Finding a crystal with a chosen density among crystals of four elements

Among 12 crystals of four elements, one with a density of 7.915 g/cm³ (tolerance 0.200 g/cm³) is sought. Candidates are calculated one after the other with PET-OMat-S in UPET.

The mean atomic mass of each candidate is already known and is listed in the following table.

```
candidate    structure  mean atomic mass (u)
MgZn7Se2S6        P3m1                 52.02
Nb3Co2NiRu6       Pmm2                 88.47
ZrWMoN3           Imm2                 68.84
Sc2GaBN4          P3m1                 28.31
AlGa2InAs4        Amm2                 72.62
K2TaAgS4          Fddd                 61.91
ZnSiSbAs            C2                 72.54
Al6PtRh4Ir      P4/mmm                 80.07
Sr2Au2SiGe        Pmm2                111.65
NiCuRh4S8        F-43m                 56.45
ZrHfSiC         P4/mmm                 77.45
TiGa2InSb4        Pmm2                 98.65
```

For crystals of four elements, previous results indicate that the density is mostly higher where the mean atomic mass is higher. This trend is used to choose candidates.

Starting with K2TaAgS4, we obtain a density of 3.525 g/cm³. The result lies below the target. We therefore move to a higher mean atomic mass and calculate Nb3Co2NiRu6 (88.47 u), which yields 10.496 g/cm³. A straight line through the last two results places the target at a mean atomic mass of about 78.64 u. The closest remaining candidate is ZrHfSiC (77.45 u), which gives 7.973 g/cm³. The search is complete after three runs, with this crystal as the result.